### Search over biaxial strain in the (0001) plane for the volume per atom of SiO2 (P3_121)

The question was at which biaxial strain in the (0001) plane the volume per atom of SiO2 (P3_121) reached 12.887 Å³, within 0.030 Å³. It was answered with PBEsol calculations in VASP 6.6.1. Runs were available for 0, +0.75, +1.5 and +2.25 %, and only for these.

Starting at +0.75 %, the calculation returned 13.083 Å³. The result up to this point was too high, and stretching a crystal usually gives it more volume. The search accordingly moved to 0 %, where the value was 12.899 Å³. This was within the tolerance, and the search ended after two runs.